The task is to identify, from 9 crystals of space group I-4, a crystal whose density equals 5.6 g/cm³ within 0.1 g/cm³. I proceed candidate by candidate, calculating the density with TM in VASP.

The table below gives the mean atomic mass of every candidate, which was known before the search began.

```
candidate    mean atomic mass (u)
BaSrAgSbO6                     55
AlCuHg2Se4                    101
Al4SeC2S                       30
AlCd2CuSe4                     79
LaLuNb2S8                      63
SiSnPb2Sb4                    131
MgHgPb2As4                    117
AlCdCuHgSe4                    90
Ga2CuAgSe4                     78
```

Earlier results for crystals of space group I-4 show that those with a higher mean atomic mass mostly have a higher density. I use this to guide the choice of the next candidate. I began with SiSnPb2Sb4, for which the density comes out as 8.1 g/cm³. Since the value exceeds the target, the next candidate should have a lower mean atomic mass. I chose Ga2CuAgSe4 (78 u) and obtained 5.7 g/cm³. With this, I have found the crystal sought. The search took two runs.